Crystals that contain titanium: a search on Debye temperature

We look for a crystal among 11 crystals that contain titanium with a Debye temperature of 613 K. A deviation of up to 10 K is accepted. Each candidate is calculated separately with SevenNet at the SevenNet-0 level.

The mean atomic mass is already known for every candidate. It is listed below.

| candidate | mean atomic mass (u) |
|---|---|
| Sr2TiMnO6 (Fm-3m) | 37.40 |
| Ba2TiPbO6 (Amm2) | 62.57 |
| Ti3Pb2S2 (R-3m) | 88.87 |
| Gd3TiC (Pm-3m) | 106.33 |
| BaSr2Ti3O9 (P-3m1) | 40.01 |
| HfTiRuN3 (Imm2) | 61.57 |
| TiMo2Si2C5 (R3m) | 35.60 |
| TiNb2O6 (P-3m1) | 36.63 |
| TiZnO3 (R-3c) | 32.25 |
| TiSnPb2O6 (Amm2) | 67.70 |
| HfTi3Mn4 (Fmmm) | 67.73 |

We pick candidates using earlier results for crystals that contain titanium. In that group, a higher mean atomic mass mostly means a lower Debye temperature.

First up is HfTi3Mn4, with a Debye temperature of 293 K. The value falls short. TiZnO3 has a lower mean atomic mass, namely 32.25 u. We calculate it and get 618 K. The result is close enough to the target. So this crystal is the one we wanted.